In this example, the strain along [111] under uniaxial stress is sought at which the minimum direct gap of AlSb (zinc blende) reaches 1.45 eV, within 0.01 eV. The question is answered by calculations with PBEsol in Quantum ESPRESSO. Runs are restricted to a fixed set of settings, namely 0, +0.75, +1.5 and +2.25 %.

The first run is made at +0.75 %, and a value of 1.40 eV is obtained. This value is too low. From a single run it cannot be told in which direction to go, so a second run is made at 0 %. It gives 1.46 eV.

The required accuracy has been reached, and the search is finished with two runs. For exactly 1.45 eV, a setting of about +0.125 % would be needed, if the runs are interpolated.